Given 10 crystals of space group P2_13, we look for one whose Debye temperature equals 374.0 K within 10.0 K, calculating candidates one by one with r2SCAN in VASP.

The candidates and their known mean atomic masses:

| candidate | mean atomic mass (u) |
|---|---|
| CoSi | 43.5 |
| NiSi | 43.4 |
| AlPt | 111.0 |
| IrSbS | 115.3 |
| IrSbTe | 147.2 |
| IrSi | 110.2 |
| IrSbSe | 131.0 |
| RhSi | 65.5 |
| FeSi | 42.0 |
| RuSi | 64.6 |

In earlier results for crystals of space group P2_13, crystals with a higher mean atomic mass mostly have a lower Debye temperature. This rule, which applies to crystals of space group P2_13, directs the search.

A first calculation, for NiSi, yields a Debye temperature of 401.0 K.

The result exceeds the target. We therefore choose CoSi, whose mean atomic mass is higher (43.5 u), and obtain 666.0 K.

CoSi does not follow the expected trend, and its result lies further from the target. Factors other than the mean atomic mass play a part. We continue. Since the value is too high, a higher mean atomic mass is looked for. IrSbS (115.3 u) is chosen and gives 383.1 K.

The condition is satisfied, and the search is complete after three runs.